This search covers 9 crystals that contain palladium. The goal is a band gap of 0.43 eV, within 0.04 eV. Candidates are calculated one at a time with rVV10 in VASP. The following table gives the known mean atomic mass of every candidate.

| candidate | mean atomic mass (u) |
|---|---|
| Pd2SiGeS6 (Cm) | 50.59 |
| PdPtS4O10 (P-1) | 36.86 |
| MgPd (CsCl type) | 65.36 |
| PdSe2 (Pbca) | 88.12 |
| PdPtSe4O10 (P-1) | 48.59 |
| HfVPd3Se10 (Cm) | 89.23 |
| PdSiS3 (C2/m) | 46.14 |
| PdPtTe4O10 (P-1) | 60.74 |
| FePd (WC type) | 81.13 |

We know something about crystals that contain palladium from earlier results. When their mean atomic mass rises, their band gap mostly falls. So a candidate with a higher mean atomic mass likely has a smaller band gap.

The first calculation is for MgPd. It gives 0.00 eV. This is too low. So we pick a crystal with a lower mean atomic mass: PdSiS3, with 46.14 u. It gives 1.01 eV. The last two results give a linear estimate. The target should lie at a mean atomic mass of about 57.18 u. Among those left, PdPtTe4O10 is closest at 60.74 u. It yields 0.45 eV. This crystal meets the tolerance. The search ends after three runs.